For Li2TaNbO6 (R3), we seek the pressure that yields a density of 6.28 g/cm³ to within 0.01 g/cm³, by means of PBEsol calculations in Quantum ESPRESSO 7.5. The search is restricted to the discrete settings 0, 1.5, 3, 4.5 and 6 GPa.

The search begins at 0 GPa, where the value is 6.07 g/cm³. The present value is too low. Because pressure raises the density, the appropriate next setting is 3 GPa, and this yields 6.22 g/cm³.

The last two runs, joined by a straight line, indicate a setting of about 4.2 GPa. The nearest available choice is 4.5 GPa, returning 6.28 g/cm³. The result agrees with 6.28 g/cm³ to within the tolerance, so the search ends here, after three runs in total.